### Finding the strain along [0001] under uniaxial stress at which MgZn2CdO4 (R3m) reaches a target density

We look for the strain along [0001] under uniaxial stress that brings the density of MgZn2CdO4 (R3m) to 5.170 g/cm³ (tolerance 0.004 g/cm³), using MACE-MPA-0 in MACE. Runs are possible only at -2, -1, 0, +1 and +2 %.

The first run, at 0 %, gives 5.128 g/cm³. Because stretching a crystal usually lowers its density, a value that is too low calls for a step toward -2 %. That run yields 5.170 g/cm³. The result is close enough to the target of 5.170 g/cm³. The search stops here.